For Ni3Sn2Bi2 (C2/m), the volume per atom depends on the biaxial strain in the (010) plane. We look for the setting that gives 19.08 Å³, within 0.03 Å³, using r2SCAN in the unnamed plane-wave code. The available settings are limited to -3, -2, -1 and 0 %. Other settings cannot be computed.

At 0 %, the starting point, the value comes out as 19.29 Å³. Here the result is too high. Since stretching a crystal usually gives it more volume, we can tell where to look rather than guess. The next run uses −2 %, and it yields 18.89 Å³. Drawing a straight line through the last two results, we expect the target near −1.1 %. We run at −1 %, the closest setting available, and obtain 19.09 Å³. The run at −1 % gives 19.09 Å³, which is close enough to 19.08 Å³. The search ends after three runs.